The longitudinal speed of sound is calculated with MACE-MPA-0 in MACE for one candidate at a time, until one of 14 crystals of three elements gives 3.31 km/s within 0.20 km/s.

Values of mean nearest-neighbour distance already calculated for the candidates are collected in the following table.

| candidate | structure | mean nearest-neighbour distance (Å) |
|---|---|---|
| HfCr3N4 | Cmmm | 2.087 |
| BaBe3O4 | P-62c | 1.743 |
| LaMoGe3 | P6_3/mmc | 2.701 |
| AlIn5P6 | Cm | 2.516 |
| TaNb5N6 | P3m1 | 1.968 |
| InCu6Sn | P-6m2 | 2.637 |
| Al3InO6 | R-3 | 1.910 |
| NbAlO4 | Pbcn | 1.905 |
| Al3CoRh | P3m1 | 2.479 |
| Al4Ni3Pt | Cmmm | 2.517 |
| MnFeNi2 | C2/m | 2.512 |
| MgZn2Se3 | P3m1 | 2.516 |
| Cr2FeTe4 | spinel | 2.646 |
| ZrMo2N3 | C2/m | 2.150 |

In choosing among the candidates, use is made of the observation that, for crystals of three elements, a larger mean nearest-neighbour distance mostly goes with a lower longitudinal speed of sound. First, AlIn5P6 is calculated. Its longitudinal speed of sound is 5.20 km/s. This is too high, so a crystal with a larger mean nearest-neighbour distance is taken next: Cr2FeTe4, with 2.646 Å. It gives 3.31 km/s. With two runs made in total, this crystal is identified as the one sought.